Which of 11 crystals of two elements has a volume per atom of 28.65 Å³, within 0.70 Å³? We calculate the volume per atom candidate by candidate with PBE+D4 in VASP 6.6.1. Each candidate comes with a known mean atomic mass, as listed here:

```json
[
  {"candidate": "SnO2", "structure": "R-3m", "mean atomic mass (u)": 50.24},
  {"candidate": "HfO2", "structure": "fluorite", "mean atomic mass (u)": 70.16},
  {"candidate": "CdTe", "structure": "zinc blende", "mean atomic mass (u)": 120.00},
  {"candidate": "InSe", "structure": "R3m", "mean atomic mass (u)": 96.90},
  {"candidate": "Cd2S", "structure": "P3m1", "mean atomic mass (u)": 85.63},
  {"candidate": "NaCl", "structure": "rock salt", "mean atomic mass (u)": 29.22},
  {"candidate": "PbS", "structure": "Cmcm", "mean atomic mass (u)": 119.63},
  {"candidate": "WC", "structure": "rock salt", "mean atomic mass (u)": 97.93},
  {"candidate": "InAs", "structure": "wurtzite", "mean atomic mass (u)": 94.87},
  {"candidate": "CdSe", "structure": "rock salt", "mean atomic mass (u)": 95.69},
  {"candidate": "CaS", "structure": "rock salt", "mean atomic mass (u)": 36.07}
]
```

The choice follows a trend seen in earlier results for crystals of two elements. Those with a higher mean atomic mass mostly also have a larger volume per atom.

We begin with CdTe and find 34.65 Å³.

Since the result is too high, we go to a lower mean atomic mass: InSe, at 96.90 u, gives 29.26 Å³.

That is within the tolerance, so the search has found its crystal.